To identify which of 10 crystals of space group I-4m2 has a formation energy of −1.10 eV/atom within 0.10 eV/atom, we calculate the candidates one at a time with LDA in VASP 6.6.1. Each candidate's mean atomic mass, known in advance, appears in the table below.

```
candidate   mean atomic mass (u)
LuTaSi2O8                     45
SnBi2Te4                     150
MgZn4Te5                      92
AlIn6P7                       67
Sc2GeTe2S2                    69
PbBi2Te4                     162
InGeSbTe4                    117
GeBi2Te4                     143
LuScTa2O8                     59
In3As2P                       88
```

Among crystals of space group I-4m2, a higher mean atomic mass mostly goes with a higher formation energy in earlier results. We use this trend to choose the next candidate.

A first calculation for In3As2P gives −0.20 eV/atom. Since the result is too high, the next candidate has a lower mean atomic mass. For LuScTa2O8 (59 u), we obtain −3.37 eV/atom. A linear estimate from the last two points suggests a mean atomic mass near 80 u. The closest remaining candidate is Sc2GeTe2S2, at 69 u, giving −1.04 eV/atom. This crystal therefore matches the target of −1.10 eV/atom, and the search stops after three runs.